The aim of this part of the work was to locate the pressure for which the shortest interatomic distance of Na2Te (antifluorite) equals 3.076 Å within a tolerance of 0.010 Å. The calculations were carried out with PBEsol in the unnamed plane-wave code. Since runs are possible only at -2, -1, 0, 0.3, 0.7, 1.5, 3, 5, 7.5 and 10 GPa, the answer is restricted to these values.

An initial calculation at 0.3 GPa yields 3.123 Å.
It is known that pressure usually brings the atoms closer together. As the current result was too high, this pointed to 5 GPa as the next setting, and the run there gave 2.964 Å.
The straight line defined by the last two results crosses the target at approximately 1.69 GPa, so the next run was made at 1.5 GPa, the nearest available setting. It yields 3.071 Å.
The result is thus within the tolerance, and the search concluded after three runs in total.